Which of 12 crystals that contain caesium has an elastic constant C33 of 21.3 GPa, within 4.0 GPa? We answer this by calculating candidates one by one with MACE-MPA-0 in MACE 0.3.16. Earlier calculations give the volume per atom for every candidate, as listed in the following table.

\begin{tabular}{lr}
\hline
candidate & volume per atom (Å³) \\
\hline
CsV2P2 (I4/mmm) & 22.42 \\
Cs3ICl2 (P-6m2) & 48.31 \\
CsLiI2 (P-3m1) & 41.46 \\
Cs3CuF5 (P4/mbm) & 23.79 \\
Cs2AuSbI6 (P4/mmm) & 45.37 \\
CsRbCl2O6 (R3m) & 21.03 \\
Cs3NbO8 (I-42m) & 20.00 \\
Cs2GaAuI6 (P4/mmm) & 41.56 \\
CsSnI2Cl (P4/mmm) & 44.64 \\
Cs4SeS (R-3m) & 48.49 \\
Cs2Sr2Br3Cl3 (P-4m2) & 40.46 \\
CsLaHf2O6 (P4/mmm) & 14.49 \\
\hline
\end{tabular}

Earlier results for crystals that contain caesium show that those with a larger volume per atom mostly have a lower elastic constant C33. This guides the choice of the next candidate.

For CsLaHf2O6, the first candidate, the result is 333.7 GPa. Being above the target, this points to a larger volume per atom, so we try Cs4SeS at 48.49 Å³. It yields 22.6 GPa. This is the crystal we wanted, and the search ended after two runs.